The aim was to find the biaxial strain in its plane at which the film height of Hf3TeSe5 (single layer) reached 3.545 Å within 0.009 Å. This was determined from PBE calculations in VASP. The grid of settings comprised -2.4, -1.2, 0, +1.2 and +2.4 % only.

A first calculation was made at -1.2 % and gave 3.502 Å. The result fell short of the target. With only one point available, the direction of change was unknown, and a further run at 0 % gave 3.459 Å.

A linear estimate from the last two runs placed the target near -2.4 %, so the next run was made at -2.4 %, the closest available setting. It gave 3.548 Å. This lay close enough to the target of 3.545 Å, and the search stopped after three runs.